Crystals that contain gold screened by bulk modulus

Which of 13 crystals that contain gold has a bulk modulus of 69 GPa, within 6 GPa? We calculate the bulk modulus with PBEsol in VASP 6.6.1, one candidate at a time. The table below gives the volume per atom for each candidate, taken from earlier calculations.

| candidate | structure | volume per atom (Å³) |
|---|---|---|
| K2AuAs | Cmcm | 28.8 |
| AuCl | I4_1/amd | 24.6 |
| InCuAu2 | P4/mmm | 16.6 |
| AuPd2Sn | P4/mmm | 16.5 |
| MgZn2Au3 | P-3m1 | 16.0 |
| Au3Pd5 | I4/mmm | 15.4 |
| AlAu3 | Cu3Au type | 16.5 |
| CsAuO | I4/mmm | 26.1 |
| InNiAu2 | P4/mmm | 16.1 |
| Au3AsS3 | R3c | 20.6 |
| InNi2Au | P4/mmm | 14.2 |
| LiAuSn | P6_3/mmc | 18.9 |
| NbAu3Te3Se | R3m | 28.9 |

Earlier results for crystals that contain gold show that those with a larger volume per atom mostly have a lower bulk modulus, and we use this to guide the choice.

The search begins with AlAu3, for which the bulk modulus is 161 GPa.

Since the result is above the target, the next candidate should have a larger volume per atom. We choose AuCl (24.6 Å³), which gives 18 GPa.

From a straight line through the two most recent results, the target corresponds to a volume per atom of about 21.7 Å³. The closest remaining crystal is Au3AsS3 (20.6 Å³), with a result of 36 GPa.

Since the result is below the target, the next candidate should have a smaller volume per atom. We choose LiAuSn (18.9 Å³), which gives 71 GPa.

The result is within the tolerance, so this is the crystal we were looking for.